Search for the strain along [100] under uniaxial stress at which CoAg3 (Pmm2) reaches a given density

At which strain along [100] under uniaxial stress does the density of CoAg3 (Pmm2) reach 10.004 g/cm³, within 0.010 g/cm³? Calculations with EAM in LAMMPS 22 Jul 2025 answer this. Calculations can be run at -3, -1.5, 0, +1.5 and +3 % and at no other settings.

The first run, at 0 %, gives 10.100 g/cm³. It is known that stretching a crystal usually lowers its density. As the value so far is too high, +3 % is chosen next and yields 10.006 g/cm³. That is close enough to 10.004 g/cm³, and no further runs are made.